# Identification of a crystal with a specified band gap among crystals that contain sulfur

The objective was a band gap of 2.180 eV, within 0.090 eV, from one of 11 crystals that contain sulfur. Candidates were calculated one after another in VASP 6.6.1 with r2SCANh. The crystal structures had been relaxed with PBEsol beforehand. The table below gives the known mean atomic mass for every candidate.

```json
[
  {"candidate": "NaLiS (P6_3/mmc)", "mean atomic mass (u)": 20.7},
  {"candidate": "ZnS (P6_3mc)", "mean atomic mass (u)": 48.7},
  {"candidate": "ZnHgS2 (P3m1)", "mean atomic mass (u)": 82.5},
  {"candidate": "GaCdSbS4 (I-4)", "mean atomic mass (u)": 61.7},
  {"candidate": "MgZn2Se2S (Cmc2_1)", "mean atomic mass (u)": 57.5},
  {"candidate": "PbS (NiAs type)", "mean atomic mass (u)": 119.6},
  {"candidate": "TiAg4Se2S2 (P-42_1m)", "mean atomic mass (u)": 77.9},
  {"candidate": "CdS (zinc blende)", "mean atomic mass (u)": 72.2},
  {"candidate": "Li2VCuS4 (P-42m)", "mean atomic mass (u)": 32.1},
  {"candidate": "Li2ScBiS4 (C2/m)", "mean atomic mass (u)": 49.5},
  {"candidate": "InAgS2 (I-42d)", "mean atomic mass (u)": 71.7}
]
```

The candidates were ordered using a trend found in earlier results for crystals that contain sulfur: those with a higher mean atomic mass mostly had a smaller band gap. A first calculation for MgZn2Se2S returned 3.312 eV. With the result too high, the search moved to a higher mean atomic mass: ZnHgS2 (82.5 u), which gave 1.471 eV. A straight-line estimate through the two latest results pointed to a mean atomic mass near 72.9 u. Among the candidates left, CdS (72.2 u) was closest. Its result was 2.187 eV. The requirement was met, and no further crystals were examined.